Among 11 crystals with the rock-salt structure, a crystal with a minimum direct gap of 7.26 eV, within 0.20 eV, is sought. Calculations with HSE06 in VASP 6.6.1 are carried out for one candidate after another.

For each candidate, the volume per atom had already been calculated. These values are collected in the table below.

\begin{tabular}{lr}
\hline
candidate & volume per atom (Å³) \\
\hline
PbS & 26.55 \\
ScN & 11.37 \\
YN & 14.50 \\
ZnO & 9.84 \\
TlCl & 34.53 \\
AlN & 8.19 \\
LaN & 18.43 \\
CdO & 13.16 \\
SrO & 17.23 \\
ZnS & 16.32 \\
GaN & 9.36 \\
\hline
\end{tabular}

A trend known from earlier results for crystals with the rock-salt structure was used: a larger volume per atom mostly goes with a smaller minimum direct gap.

For the first candidate, ZnO, a value of 3.90 eV is found. With the result too low, AlN is taken next, as its volume per atom of 8.19 Å³ is smaller. It gives 7.37 eV. The target of 7.26 eV is matched within the tolerance by this crystal, and the search was closed after two runs.